Dependence of the change in volume per atom of TaNbC2 (P-6) on pressure

At which pressure does the change in volume per atom of TaNbC2 (P-6) come to -2.815 %, within 0.100 %? The question is addressed by calculations with PET-OMat-S, carried out in UPET. Runs can be carried out at 2.5, 5, 7.5 and 10 GPa, and at no other settings.

At 2.5 GPa, the initial calculation yields -0.983 %. Because the opening run at the extreme end of the range already produced a value above the target, the search could move in one direction only. At 5 GPa the result was -1.903 %. Drawing a straight line through the two most recent results puts the target near 7.5 GPa. The closest setting that can be used, 7.5 GPa, yields -2.764 %. With this value inside the tolerance, no further runs are needed.